**Sn (diamond): tuning the volume per atom through the strain along [001] under uniaxial stress**

We seek the strain along [001] under uniaxial stress at which Sn (diamond) has a volume per atom of 36.20 Å³. A deviation of 0.02 Å³ is accepted. The volume per atom is calculated with PBE+D3(BJ), using CP2K 2026.2. The choice of setting is limited. A run can be made at -1.6, -0.8, 0, +0.8 and +1.6 % only.

The first run, at -0.8 %, gives 35.88 Å³. The current value is too low. We recall that stretching a crystal usually gives it more volume. This points to 0 % as the next setting, and the calculation gives 35.98 Å³. A straight line through the last two runs reaches the target at about +1.76 %. The nearest available setting is +1.6 %. It gives 36.19 Å³. That value falls within the tolerance, and the search stops here.